Here I try to find, out of 10 point defects in crystals that contain calcium, one whose defect formation energy is 2.24 eV within 0.20 eV. Each candidate is calculated separately with PBE in VASP 6.6.1.

The outward shift of the neighbours of each candidate is known from earlier calculations and is listed below.

| candidate | crystal structure | defect | mean outward shift of neighbours (Å) |
|---|---|---|---|
| Ca3PI3 | Pm-3m | I vacancy, cell of 27 atoms | -0.12 |
| Ca4Al6O13 | I-43m | O vacancy (4-fold site), cell of 45 atoms | 0.13 |
| CaH2CClO3 | C2/m | Ca vacancy, cell of 31 atoms | 0.10 |
| Ca3PCl3 | Pm-3m | Ca vacancy, cell of 27 atoms | 0.10 |
| CaFe2As2 | I4/mmm | Fe vacancy, cell of 24 atoms | -0.15 |
| CaCu2O3 | Pmmn | O vacancy (4-fold site), cell of 23 atoms | -0.10 |
| KCaCO3F | P-6m2 | O vacancy, cell of 27 atoms | -0.25 |
| Ca3LaSi8 | P-4m2 | Ca vacancy (site 2 of 2), cell of 23 atoms | -0.04 |
| CaGa2GeTe | P6_3mc | Ge-on-Ga antisite (next to 1 Ga and 3 Te), cell of 30 atoms | 0.02 |
| CaRuN2 | R3m | Ca vacancy, cell of 27 atoms | -0.11 |

In earlier results for point defects in crystals that contain calcium, the defect formation energy mostly rises with the outward shift of the neighbours, so a larger outward shift of the neighbours points to a higher defect formation energy. I picked candidates on that basis.

Starting with the Ca vacancy in Ca3LaSi8, I obtain a defect formation energy of 2.90 eV. That is too high, so I take a crystal with a smaller outward shift of the neighbours next: the Ca vacancy in CaRuN2, with -0.11 Å. It gives 2.25 eV. It matches the target of 2.24 eV, so the search ends with this crystal.